# Matching a wanted ionisation energy within a set of films that contain arsenic

Using GPAW with PBEsol+D3(BJ), we calculate the ionisation energy of 12 films that contain arsenic one at a time, until one reaches 4.50 eV within 0.03 eV. All structures had first been relaxed with r2SCAN, and the calculations were then done on those structures.

Earlier calculations provide the band gap of every candidate, which we collect here.

```json
[
  {"candidate": "Al2SbAs(11-20)", "crystal structure": "R3m", "film": "10.5 Å", "band gap (eV)": 0.53},
  {"candidate": "Ga2AsP(11-20)", "crystal structure": "R3m", "film": "11.8 Å", "band gap (eV)": 1.00},
  {"candidate": "Ga2AsN(11-20)", "crystal structure": "P3m1", "film": "3.6 Å", "band gap (eV)": 2.11},
  {"candidate": "In2SbAs(11-20)", "crystal structure": "R3m", "film": "8.9 Å", "band gap (eV)": 0.71},
  {"candidate": "Al3As2P(100)", "crystal structure": "I-4m2", "film": "8.0 Å", "band gap (eV)": 1.18},
  {"candidate": "Ga5As3P2(100)", "crystal structure": "Imm2", "film": "3.9 Å", "band gap (eV)": 1.73},
  {"candidate": "Al2GaAs2P(11-20)", "crystal structure": "P3m1", "film": "4.0 Å", "band gap (eV)": 1.93},
  {"candidate": "Ga5As4P(100)", "crystal structure": "Imm2", "film": "6.0 Å", "band gap (eV)": 0.31},
  {"candidate": "InAs(11-20)", "crystal structure": "wurtzite", "film": "10.7 Å", "band gap (eV)": 0.78},
  {"candidate": "CdGeAs2(110)", "crystal structure": "I-42d", "film": "4.2 Å", "band gap (eV)": 0.93},
  {"candidate": "Ga3Sb2As(100)", "crystal structure": "I-4m2", "film": "8.5 Å", "band gap (eV)": 0.51},
  {"candidate": "AlGa2As2P(010)", "crystal structure": "Cm", "film": "4.0 Å", "band gap (eV)": 1.81}
]
```

The choice is guided by what earlier results show for films that contain arsenic. Within this group, a larger band gap mostly comes with a higher ionisation energy. For In2SbAs(11-20), the first crystal we calculate, the ionisation energy is 4.76 eV. That lies above the target, so we look for a smaller band gap. The choice is Ga3Sb2As(100), whose band gap is 0.51 eV, and the result is 4.50 eV. That matches the target of 4.50 eV, so this is the crystal we wanted, and the search is complete after two runs.